We look for a crystal among 10 point defects in crystals that contain tungsten whose change in volume per atom is 0.68 %, to within 0.07 %. Each candidate is calculated in turn with MACE-MPA-0+D3(BJ), using MACE.

The table below gives the distance to the site's neighbours of the candidates, as obtained in earlier calculations.

| candidate | crystal structure | defect | mean distance to neighbours (Å) |
|---|---|---|---|
| WMoSe2S2 | P-3m1 | Fe-doped, cell of 36 atoms | 2.3640 |
| W4Se3S5 | Pm | 25% V | 2.3997 |
| WSnSeS3 | P3m1 | Br-doped, cell of 24 atoms | 2.7417 |
| W2Mo2TeSe7 | P3m1 | In-doped, cell of 36 atoms | 2.7146 |
| W3MoSe5S3 | P3m1 | I-doped, cell of 36 atoms | 2.7330 |
| W2SeS3 | P3m1 | V-doped, +1% biaxial strain in the (0001) plane, cell of 24 atoms | 2.3761 |
| WMo3Se3S5 | Pm | As-doped, cell of 24 atoms | 2.5423 |
| W4Se5S3 | P3m1 | Cl-doped, cell of 36 atoms | 2.4997 |
| WMoTeS3 | P3m1 | Nb-doped, −1.5% biaxial strain in the (0001) plane, cell of 24 atoms | 2.5959 |
| WS2 | P6_3/mmc | 25% N, +3% biaxial strain in the (0001) plane | 2.0684 |

For point defects in crystals that contain tungsten, previous results indicate that the change in volume per atom is mostly larger where the distance to the site's neighbours is larger. This trend is used to choose candidates.

For WS2 with 25% N, the first crystal calculated, the result is -1.77 %. To bring the value up, we go to a larger distance to the site's neighbours. The candidate Nb-doped WMoTeS3, at 2.5959 Å, gives 0.11 %. That is below the target, so we choose In-doped W2Mo2TeSe7, whose distance to the site's neighbours of 2.7146 Å is larger. It gives 0.93 %. According to the search rule and the results of the three runs made so far, the wanted distance to the site's neighbours lies between 2.5959 Å and 2.7146 Å. None of the crystals not yet tried lies in that range. The search therefore ends without a match, the closest result being that of In-doped W2Mo2TeSe7 at 0.93 %.